This section follows a search through 9 crystals of space group I-4 for a minimum direct gap of 2.244 eV, with a tolerance of 0.100 eV, where each candidate was calculated in turn with LDA in the unnamed code.

Known from earlier work, the mean nearest-neighbour distance of each candidate appears in the table below.

```
candidate  mean nearest-neighbour distance (Å)
Al2GaInN4                               1.9178
HfSi5N8                                 1.7459
InPS4                                   2.1149
Si5GeN8                                 1.7377
ScPO4                                   1.5941
TiSi5N8                                 1.7412
BiPS4                                   2.1776
ZrSi5N8                                 1.7464
TiSnS4                                  2.2724
```

Since earlier results for crystals of space group I-4 mostly pair a larger mean nearest-neighbour distance with a smaller minimum direct gap, candidates were chosen with this in mind.

The first calculation, for ScPO4, gives a minimum direct gap of 5.155 eV.

Being too high, the result leads to InPS4, a candidate with a larger mean nearest-neighbour distance of 2.1149 Å. Its calculation gives 2.308 eV.

This is the crystal that was sought, and the search ends here.